Search among crystals of four elements for a given band gap

Out of 12 crystals of four elements, I want one whose band gap comes to 0.36 eV within 0.04 eV. The calculations use PBEsol+D3 in PySCF, and I do them for one candidate at a time. Structural relaxation was done separately, with PBEsol, before the calculations reported here.

Known values of the mean atomic mass for all candidates:

| candidate | structure | mean atomic mass (u) |
|---|---|---|
| Al6Sb2AsP3 | C2 | 47.77 |
| Cd4Te2SeS | Pmm2 | 101.98 |
| AlBSbAs | R3m | 58.62 |
| Al2Ga2AsP3 | Pm | 45.16 |
| KAgSb2S4 | C2 | 64.84 |
| Al6Sb2As3P | C2 | 55.10 |
| Al2Ga2As3P | Pm | 56.14 |
| K4ZnAsP | R3m | 46.81 |
| Cd4Te2SeS | Amm2 | 101.98 |
| Al3SbAsP | C222_1 | 51.43 |
| BiSbTe2S | Pm | 123.60 |
| Zn4TeSe2S | P3m1 | 72.39 |

Earlier results for crystals of four elements show that those with a higher mean atomic mass mostly have a smaller band gap. This relation guides the choice among the candidates.

Starting with Al2Ga2AsP3, I obtain a band gap of 1.23 eV. The value lies above the target, which points to a higher mean atomic mass. The next candidate is Cd4Te2SeS (Pmm2), with 101.98 u, and it yields 0.37 eV. That is within tolerance of the target, so this is the crystal the search was for.